### Screening films that contain sulfur for a target ionisation energy

Among 11 films that contain sulfur, the workflow seeks one with an ionisation energy within 0.03 eV of 5.65 eV, calculating the ionisation energy with PBEsol+D3(BJ) in SIESTA 5.4.2 for one candidate at a time. Earlier calculations give the mean nearest-neighbour distance of each candidate:

\begin{tabular}{lrrr}
\hline
candidate & crystal structure & film & mean nearest-neighbour distance (Å) \\
\hline
HgS(110) & zinc blende & 12.5 Å & 2.4918 \\
Cd2HgS3(11-20) & P3m1 & 4.1 Å & 2.4546 \\
In2S3(11-20) & R-3c & 6.6 Å & 2.5156 \\
Zn3SeS2(010) & Imm2 & 11.6 Å & 2.3136 \\
CdS(11-20) & wurtzite & 6.2 Å & 2.4730 \\
La3Ga3S2O7(100) & – & 8 Å, S at the surface & 2.0899 \\
Zn3Cd2S5(11-20) & R3m & 7.8 Å & 2.3313 \\
KBiS2(11-20) & R-3m & 8.3 Å & 2.7370 \\
CaSO4(110) & F-43m & 6.0 Å & 1.6204 \\
CdZnS2(11-20) & P3m1 & 5.9 Å & 2.3452 \\
MgHgS2(11-20) & R3m & 8.1 Å & 2.4355 \\
\hline
\end{tabular}

Within films that contain sulfur, candidates with a larger mean nearest-neighbour distance have mostly shown a lower ionisation energy in earlier results, which directs the selection.

Starting with Cd2HgS3(11-20), the result is 5.69 eV. Next, with a larger mean nearest-neighbour distance: CdS(11-20) (2.4730 Å), giving 6.00 eV. The step to CdS(11-20) led away from the target, which shows that mean nearest-neighbour distance is only a rough guide. The search proceeds. Since the value is too high, the next candidate is HgS(110), whose mean nearest-neighbour distance is larger (2.4918 Å). Result: 5.64 eV. The search stops here, since this crystal matches 5.65 eV.